To find the biaxial strain in the (001) plane that brings the mean nearest-neighbour distance of Pb4TeSe2S (Pmm2) to 2.987 Å within 0.005 Å, runs with rev-vdW-DF2 in VASP 6.6.1 are made at several settings. Runs could be performed at -4.5, -3, -1.5 and 0 % and at no other settings.

At 0 %, the first run yields 3.013 Å. The value so far was too high. Since stretching a crystal usually moves its atoms apart, the next run moved to -1.5 %, which gave 2.988 Å. Since this is within the tolerance of the target value, the search was complete after two runs.